# Which biaxial strain in the (0001) plane gives ScIn3O6 (R3) the right minimum direct gap

We want to find the biaxial strain in the (0001) plane at which ScIn3O6 (R3) has a minimum direct gap of 2.054 eV, give or take 0.010 eV. To get there, we run PW91 in FLEUR MaX-R8.1. Before any of this, the crystal structures were relaxed using PBE. The runs are limited to -0.8, 0, +0.8 and +1.6 %, with nothing in between.

Starting at +0.8 %, we get 2.093 eV.

We're over the target. To see which way things go, we try 0 %, and that gives 2.150 eV.

A straight line through the last two runs hits the target at about +1.35 %. The nearest setting we can use is +1.6 %, which gives 2.027 eV.

We end up between +0.8 % and +1.6 %, two adjacent settings whose results straddle 2.054 eV. Neither is close enough. If we pick the nearer, that's +1.6 % at 2.027 eV, and a straight line between the two results crosses the target at around +1.27 %.